# Finding the biaxial strain in the (0001) plane that gives WO3 (P6/mmm) a wanted density

We want the density of WO3 (P6/mmm) to come to 6.32 g/cm³, within 0.01 g/cm³, by changing the biaxial strain in the (0001) plane. Calculations with PBEsol in VASP show when it does. Keep in mind that runs can be done at 0, +0.5, +1 and +1.5 % and nowhere in between.

The search begins at 0 %, which gives 6.38 g/cm³.

The value is too high. Since stretching a crystal usually lowers its density, the next setting to try is +0.5 %, which gives 6.32 g/cm³.

That is close enough to the target of 6.32 g/cm³, and we are done after two runs.